# Identification among crystals of four elements of a crystal with a given mean nearest-neighbour distance

Which of 13 crystals of four elements has a mean nearest-neighbour distance of 2.185 Å, to within 0.040 Å? Candidates are calculated one after another with PET-OMat-S in UPET. The table below gives the known mean atomic mass for every candidate.

```
candidate,structure,mean atomic mass (u)
Si4Ge6SnPb,Pm,73
BaTiFe2O6,R3,39
NbW2CN2,P-6m2,83
In3Ni2Au3Pd4,P3m1,123
Hg4TeSeS2,Pmm2,134
Ti3Co3SiGe2,P-6,55
KLaHf2Se6,P4/mmm,101
Sr2TaSnO6,P4/mmm,57
Ti2Cu5AgMo2,P4mm,71
Cs2KAsI6,Fm-3m,114
CsRb4Ca2As3,I4/mmm,78
RuMoTe2Se2,P2/m,102
Al4GaBAs6,Cm,53
```

The search is guided by earlier results for crystals of four elements: in these, a higher mean atomic mass is mostly accompanied by a larger mean nearest-neighbour distance.

The initial calculation, for In3Ni2Au3Pd4, returns 2.687 Å. That is too high, so the next candidate has a lower mean atomic mass: NbW2CN2, at 83 u. It gives 2.205 Å. With this result inside the tolerance, the crystal sought has been found after two runs.